I sought, among 9 films that contain tellurium, a crystal with a band gap of 2.9 eV within 0.1 eV. The band gap was computed with PBEsol in GPAW 26.7.0, one candidate at a time. Earlier calculations provide the mean nearest-neighbour distance of every candidate, and I collect them here.

```
candidate              crystal structure                   film  mean nearest-neighbour distance (Å)
Y2TeO6(10-11)                        R-3                  9.8 Å                                1.967
ZnHgTeSe(11-20)                      R3m                  6.4 Å                                2.530
LiSbTe2(100)                     P-42_1m                  7.3 Å                                2.743
GaInTe5(100)                         I-4                 11.9 Å                                2.693
Ge3Sn2Te3Se2(010)                     Cm                  4.2 Å                                2.712
ZnBe3Cd2Te3Se3(10-10)               P31m                  6.1 Å                                2.314
Ga2Cu2Te3S(110)                        –  8 Å, S at the surface                                2.410
ZnCd3Te4(010)                         Cm                  6.8 Å                                2.680
Na2CdSnTe4(100)                    I-42m                 12.3 Å                                2.926
```

To choose among the candidates, I rely on a trend seen in earlier results for films that contain tellurium: where the mean nearest-neighbour distance is larger, the band gap is mostly smaller.

I began with GaInTe5(100), for which the band gap comes out as 1.0 eV. As the value is too low, I went on to Y2TeO6(10-11), whose mean nearest-neighbour distance of 1.967 Å is smaller. The calculation gives 2.9 eV. The search is over: this is the crystal that meets the target of 2.9 eV.